The aim was to find which of 9 films that contain titanium had a work function of 4.09 eV, within 0.02 eV. The work function was calculated for one candidate at a time with PBE in Quantum ESPRESSO.

The mean nearest-neighbour distance of each candidate was known from earlier calculations and is listed below.

```
candidate       crystal structure    film  mean nearest-neighbour distance (Å)
TiCo(110)               CsCl type   8.4 Å                                 2.48
Ti2PN(11-20)                 R-3m   6.4 Å                                 2.15
Ti6CN5(010)                  C2/m  13.6 Å                                 2.07
TiTaSi3Ge(100)                 C2   6.4 Å                                 2.56
TiCu(001)                  P4/nmm  11.8 Å                                 2.59
TiPdGe(10-10)               P-62m   9.6 Å                                 2.57
Ti3CN2(10-10)               P-3m1   5.2 Å                                 1.93
TiAu3(100)                 I4/mmm   8.5 Å                                 2.78
ZrTiGe2(11-20)               R-3m   7.6 Å                                 2.59
```

Candidates were chosen using a trend seen in earlier results for films that contain titanium, where a larger mean nearest-neighbour distance mostly came with a larger work function.

Ti6CN5(010) was taken as the first candidate. Its work function was 3.03 eV. The result was below the target, and the next candidate was chosen with a larger mean nearest-neighbour distance. This was TiCu(001) (2.59 Å), which gave 4.15 eV. From the last two results, a straight line pointed to a mean nearest-neighbour distance of about 2.56 Å. The remaining crystal closest to this was TiTaSi3Ge(100), with 2.56 Å. Its result was 4.25 eV. For TiTaSi3Ge(100), the value moved the wrong way despite the rule of thumb, which showed that the mean nearest-neighbour distance was not the only factor. The search was continued. Since the value was too high, TiCo(110) was calculated next, as its mean nearest-neighbour distance of 2.48 Å was smaller. The result was 4.08 eV. This crystal met the target of 4.09 eV and was therefore the one sought.